## Searching among crystals that contain zirconium for a crystal with a prescribed density of states near the Fermi level

Which of 12 crystals that contain zirconium has a density of states near the Fermi level of 1.049 states/eV per atom, to within 0.020 states/eV per atom? To answer this, the density of states near the Fermi level is calculated candidate by candidate with revPBE, using SIESTA 5.4.2.

Earlier calculations provide the volume per atom for every candidate, and these values are collected in the table below.

```
candidate,structure,volume per atom (Å³)
Zr2Nb2MoC5,R-3m,11.88
Zr4HfN5,I4/m,12.25
ZrHfNbN3,Imm2,11.79
ZrPt,CsCl type,18.97
Ba2ZrNbO6,P4/mmm,14.87
ZrTaSi4,Amm2,16.12
ZrNbSi4,Amm2,16.16
ZrV3Si2Ge2,Pm,15.53
ZrHfN2,P4/mmm,12.13
ZrNbN2,P-6m2,11.58
ZrTi2CoSi4,Pm,15.57
ZrTi3Si2Ge2,Pm,16.69
```

For crystals that contain zirconium, earlier results indicate that a larger volume per atom mostly comes with a higher density of states near the Fermi level, so the next candidate is picked accordingly.

We begin with Zr4HfN5, and the calculation gives 0.350 states/eV per atom. Since the result lies below the target, we turn to a crystal with a larger volume per atom, namely ZrPt at 18.97 Å³. It gives 1.058 states/eV per atom. That agrees with the target of 1.049 states/eV per atom closely enough, so this is the crystal in question, and the search stops.